The lattice parameter a of TaNbCN (P3m1) depends on the pressure. We look for the pressure at which it equals 3.0000 Å, within 0.0020 Å. All runs use PET-MAD-S 1.6 in UPET. The calculations are limited to the settings 0, 2.5, 5 and 7.5 GPa.

Start with a run at 0 GPa. This gives 3.0152 Å.

Physics helps here: pressure usually shortens the lattice parameters. The current value is too high. So we move to 2.5 GPa. Its result is 3.0055 Å.

The linear estimate is 3.9 GPa. Of the available settings, 5 GPa is nearest. It yields 2.9963 Å.

The results for 2.5 GPa and 5 GPa lie on either side of 3.0000 Å. These two settings are neighbours. Neither is within the tolerance. We therefore keep 5 GPa, whose result is 2.9963 Å. The target would be reached at about 4.0 GPa on a straight line between them.